Runs with vdW-DF-C09 in SIESTA are used to find a crystal with a density of 4.03 g/cm³, within 0.09 g/cm³. There are 11 crystals of space group P-6m2 that contain sulfur to choose from, and they are calculated one at a time. The following table gives the mean atomic mass of each candidate, known beforehand.

| candidate | mean atomic mass (u) |
|---|---|
| WSnS4 | 71.8 |
| Ti2ReWS8 | 60.2 |
| MoSnS4 | 57.1 |
| ReSnS4 | 72.2 |
| MoSeS | 69.0 |
| NbWS4 | 67.5 |
| AlGaIn2S6 | 51.9 |
| Al2SeS | 41.2 |
| In2SeS | 85.2 |
| VCrS4 | 38.5 |
| TaNbW2S8 | 74.8 |

Within crystals of space group P-6m2 that contain sulfur, the density is mostly higher where the mean atomic mass is higher. This rule from earlier results directs the search.

1. The first candidate is Ti2ReWS8. Its density comes out as 5.63 g/cm³.
2. This is above the target. The next crystal is Al2SeS, whose mean atomic mass of 41.2 u is lower. It gives 2.95 g/cm³.
3. A linear estimate from the last two results gives a mean atomic mass of about 48.9 u. The closest remaining candidate is AlGaIn2S6, with 51.9 u. Its result is 4.07 g/cm³.

The tolerance is met. The search ends after three runs.